The aim is to find the pressure at which Re (hcp) has an elastic constant C11 of 670.64 GPa, within 3.00 GPa. Method: PBEsol in VASP. Calculations can be done at 0, 2, 4 and 8 GPa and at no other setting.

First run: 0 GPa, result 656.50 GPa. Starting at the extreme setting left a value that is too low. Every remaining setting lies on one side. The next run uses 2 GPa and gives 669.70 GPa. Close enough to the target. Search finished after two runs.